For In2NiSnO6 (P-6m2), which biaxial strain in the (0001) plane gives a volume per atom of 13.22 Å³, to within 0.02 Å³? Calculations with PET-OMat-S, run in UPET, will tell us. Calculations are possible at 0, +1.2, +2.4 and +3.6 %, but not at any setting in between.

The first calculation is made at 0 % and gives 13.05 Å³. Our value is too low. It is known that stretching a crystal usually gives it more volume, so the search continues with +2.4 %. This gives 13.37 Å³.

A linear estimate from the last two runs puts the target at about +1.3 %. The nearest setting we can use is +1.2 %, giving 13.21 Å³. The target of 13.22 Å³ is met within the tolerance, and the search ends here.